### Finding the share of Se replaced by S that gives BiSbTeSe2 (P2/m) a chosen density

The aim here is a density of 6.731 g/cm³ for BiSbTeSe2 (P2/m), to within 0.030 g/cm³, by adjusting the share of Se replaced by S. Each trial is a calculation with PET-MAD-S 1.6+D3(BJ) in UPET. Only the following settings can be computed: 0, 25, 50, 75 and 100 %.

A first calculation at 100 % yields 6.258 g/cm³.

The first run already used a setting at one end of the available range, and its result came out too low. That leaves only settings on one side to try, so the next run uses 50 %. It gives 6.554 g/cm³.

Drawing a straight line through the two most recent results points to about 20 %. We take the closest setting, 25 %, and get 6.738 g/cm³.

The value now falls within the accepted range around the target, so the search is complete after three runs.